Among 11 crystals of space group P-3m1, we seek a mean nearest-neighbour distance of 2.556 Å, allowing a deviation of 0.030 Å. Calculations with CHGNet 0.3.0 in the chgnet package proceed one candidate at a time. We know the mean atomic mass of all candidates in advance, as the table below shows.

| candidate | mean atomic mass (u) |
|---|---|
| FeCoSi | 47.62 |
| BaCd2Sb2 | 121.13 |
| La2SeO2 | 77.76 |
| BaCd2As2 | 102.40 |
| BaCd2P2 | 84.82 |
| MgBe2N2 | 14.07 |
| NiPd | 82.56 |
| NaCu4S4 | 45.05 |
| Li2MnO2 | 20.16 |
| SrAl2Si2 | 39.55 |
| Al3Cu2 | 41.61 |

Within crystals of space group P-3m1, a crystal with a higher mean atomic mass mostly also has a larger mean nearest-neighbour distance, according to earlier results. The choice of the next candidate rests on this.

1. We begin with NaCu4S4, which gives 2.314 Å.
2. We are below the target and move to La2SeO2, whose mean atomic mass of 77.76 u is higher. This gives 2.570 Å.

Here the result agrees with the target of 2.556 Å, which identifies this crystal as the one sought.